# Finding a crystal with a chosen maximum zone-centre phonon frequency without LO shift among crystals that contain lithium

Which of 10 crystals that contain lithium has a maximum zone-centre phonon frequency without LO shift of 842.50 cm⁻¹, within 30.00 cm⁻¹? The maximum zone-centre phonon frequency without LO shift is calculated with PET-OMat-S in UPET, one candidate at a time. Before the search, we gather the mean nearest-neighbour distance of each candidate from earlier calculations into a table.

```
candidate           mean nearest-neighbour distance (Å)
LiLaCdSb2 (Pmmm)                                  3.051
LiNbO3 (R3c)                                      1.937
Li2InTl (F-43m)                                   3.061
BaCaLi2As2 (P-3m1)                                2.849
Li3PO4 (I-42m)                                    1.718
LiInTe2 (P-4m2)                                   2.782
NaLiSi2 (C2/c)                                    2.512
LiGaS2 (I-42d)                                    2.340
LiFe2AgO4 (P2/m)                                  1.979
NaLiAu2Te2 (P-3m1)                                2.915
```

Since earlier results for crystals that contain lithium show the maximum zone-centre phonon frequency without LO shift mostly falling as the mean nearest-neighbour distance rises, we choose candidates with this in mind. A calculation for LiFe2AgO4 comes first and yields 638.15 cm⁻¹. We are below the target, so we move to Li3PO4, with a smaller mean nearest-neighbour distance of 1.718 Å. Its result is 963.77 cm⁻¹. A straight line through the last two results puts the target at a mean nearest-neighbour distance of about 1.815 Å. Of the remaining crystals, LiNbO3 comes nearest (1.937 Å), and it gives 851.33 cm⁻¹. That matches the target of 842.50 cm⁻¹, and the search is complete.